We calculate the Debye temperature of 11 crystals that contain cobalt one by one with PET-OMat-S in UPET 0.3.1 until one reaches 388.93 K within 7.00 K. The following table shows the volume per atom of each candidate, taken from earlier calculations.

| candidate | structure | volume per atom (Å³) |
|---|---|---|
| Co4WMo | P-6m2 | 12.01 |
| Nb3Co6AgW3 | Cm | 13.85 |
| CdCoO2 | P4/mmm | 12.03 |
| CoPdGe | P4/nmm | 13.86 |
| Co7Ni | Pmm2 | 10.79 |
| Al6CoAg4Pt | P4/mmm | 15.54 |
| CoNiMoSi3 | R3m | 13.70 |
| CoCu | Cm | 11.35 |
| Al4Co2RhRu | I4/mmm | 12.59 |
| CoPtRuSi6 | P-3m1 | 14.77 |
| CoNiF4 | Cmmm | 11.81 |

The choice follows a trend from earlier results for crystals that contain cobalt: where the volume per atom is larger, the Debye temperature is mostly lower.

1. The search starts at CoPtRuSi6, whose Debye temperature is 328.80 K.
2. The result is too low. A smaller volume per atom points to Nb3Co6AgW3, with 13.85 Å³, and the calculation gives 390.05 K.

The result matches the target within the tolerance, which identifies this crystal as the one sought.